We look for the share of Zr replaced by Hf that brings the lattice parameter a of BaZrO3 (cubic perovskite) to 4.2424 Å (tolerance 0.0020 Å), calculating with SevenNet-l3i5 in SevenNet. The available settings are 0, 25, 50 and 75 %, and no others.

The search begins at 0 %, with a result of 4.2555 Å.

Too high on the first run, at the edge of the range. Only one direction is left to search. With 25 %, the result is 4.2424 Å.

That matches 4.2424 Å within the tolerance, so no more runs are needed.